# Which of the films that contain titanium has the wanted density of states near the Fermi level

We search among 9 films that contain titanium for one with a density of states near the Fermi level of 1.31 states/eV per atom within 0.01 states/eV per atom, computing one candidate after the other with PBE in Quantum ESPRESSO. Earlier calculations give the mean nearest-neighbour distance of each candidate, as the following table lists.

\begin{tabular}{lrrr}
\hline
candidate & crystal structure & film & mean nearest-neighbour distance (Å) \\
\hline
HfTiSi2(010) & Pmc2\_1 & 10.3 Å & 2.5169 \\
TiBeB(11-20) & P-6m2 & 8.2 Å & 2.0121 \\
Ti2PtRu2Si(001) & – & 7 Å, Pt at the surface & 2.4688 \\
Ti2CN(10-10) & P-3m1 & 10.4 Å & 2.0987 \\
TiAl2CoNi2(11-20) & P3m1 & 4.1 Å & 2.3982 \\
TiTaW2(010) & Cmm2 & 9.2 Å & 2.7222 \\
TiGe2(100) & Fddd & 7.6 Å & 2.5211 \\
HfTiCN(110) & P4/mmm & 4.5 Å & 2.1404 \\
MgTiCu2(110) & P4/mmm & 4.4 Å & 2.5271 \\
\hline
\end{tabular}

We let earlier results guide the choice: for films that contain titanium, the density of states near the Fermi level is mostly higher where the mean nearest-neighbour distance is larger.

Ti2CN(10-10) comes first. Its density of states near the Fermi level is 0.57 states/eV per atom.

Too low, so we turn to a larger mean nearest-neighbour distance and pick TiTaW2(010) (2.7222 Å). The result is 1.31 states/eV per atom.

The result satisfies the target 1.31 states/eV per atom, so the search ends here. It takes two runs.